Tuning the mean nearest-neighbour distance of InCuO2 (R-3m) by biaxial strain in the (10-10) plane

Which biaxial strain in the (10-10) plane gives InCuO2 (R-3m) a mean nearest-neighbour distance of 1.9020 Å? The tolerance is 0.0010 Å. Runs with PBEsol in VASP settle this. Runs are available only at the following settings: -1, -0.5, 0, +0.5 and +1 %.

The search starts at 0 %. The value there is 1.9147 Å. The value so far is too high. It is known that stretching a crystal usually moves its atoms apart. The next setting is chosen on the side this points to. That setting is -1 %. It gives 1.9025 Å. The tolerance is met. The search is complete after two runs.